Finding the pressure that gives HfC (rock salt) its wanted maximum zone-centre phonon frequency without LO shift

Calculations with PBEsol in Quantum ESPRESSO tell us at which pressure the maximum zone-centre phonon frequency without LO shift of HfC (rock salt) equals 501 cm⁻¹ within 3 cm⁻¹. The available runs use 0, 5, 10, 15 and 20 GPa, and nothing lies in between.

Starting at 0 GPa, we find 452 cm⁻¹. The search starts at the end of the available range, but the value there is too low. As a result, every remaining candidate lies on one side, and 10 GPa comes next. It yields 487 cm⁻¹. Drawing a straight line through the last two results, we expect the target at about 14.0 GPa. The closest setting we can use is 15 GPa, which yields 502 cm⁻¹. The result falls within the tolerance, which completes the search.